In this search, the setting that changes is the biaxial strain in its plane, and the goal is a work function of 5.76 eV for Nb2Mo2Se3S5 (single layer), within 0.01 eV. All runs use revPBE in GPAW. These calculations start from structures that had already been relaxed, using PBE rather than the method applied here. It helps to keep in mind that the calculations cover just 0, +1, +2 and +3 %, and nothing beyond these settings.

At +2 %, the starting point, the result is 5.73 eV.

This falls short of the target. One result alone cannot tell us the direction to go, so we try 0 % next and get 5.66 eV.

Drawing a straight line through the two most recent results points to about +2.9 %. We take the closest setting, +3 %, and get 5.76 eV.

The value now falls within the accepted range around the target, so the search is complete after three runs.